Screening crystals of space group P3m1 for a target elastic constant C11

The aim is to find which of 10 crystals of space group P3m1 has an elastic constant C11 of 78 GPa, within 3 GPa. The elastic constant C11 is calculated for one candidate at a time with MACE-MPA-0+D3(BJ) in MACE 0.3.16. The following values of the volume per atom come from earlier calculations on the candidates.

```
candidate,volume per atom (Å³)
MgZnCdS3,22.324
HfSeS,22.739
Al4Se3S,23.700
MgZnCdO3,13.431
CdHgSeS,27.442
Ga6As5N,20.956
Hf3PtSe5S3,22.473
Al2TeSe,27.456
MgZnCdSe3,25.864
MgZnCdTe3,32.246
```

The candidates are crystals of space group P3m1. For such crystals of space group P3m1, earlier results link a larger volume per atom with a lower elastic constant C11 in most cases. The choice relies on this link.

MgZnCdTe3 is calculated first and gives 67 GPa.

Below target. Next is Al2TeSe, chosen for its smaller volume per atom (27.456 Å³), with the result 67 GPa.

The result is too low, so the next candidate has a smaller volume per atom: MgZnCdSe3, at 25.864 Å³. It gives 78 GPa.

This crystal is the one that was looked for, and the search ends here.